The question for Al4SbPS3 (P-6m2) is this: at which pressure does its mean nearest-neighbour distance come to 2.4008 Å, within 0.0060 Å? Calculations with PBE in the unnamed plane-wave code will tell us. Here the choice is limited: a run can be performed at 0, 2, 4 and 8 GPa, and at no other setting.

The first run, at 0 GPa, gives 2.4569 Å. To correct a value that is too high, we use the fact that pressure usually brings the atoms closer together. It points to 2 GPa as the next setting, for which we find 2.4368 Å. A linear estimate from the last two runs places the target near 5.6 GPa. The nearest setting we can use is 4 GPa, and there the calculation gives 2.4190 Å. The direction was right and the step too short, so we continue to 8 GPa and find 2.3884 Å. Between the neighbouring settings 4 GPa and 8 GPa the result passes through the target of 2.4008 Å, but neither of them lands within the tolerance. The best we can offer is 8 GPa, at 2.3884 Å. A straight line through the two results suggests that the target corresponds to roughly 6.4 GPa.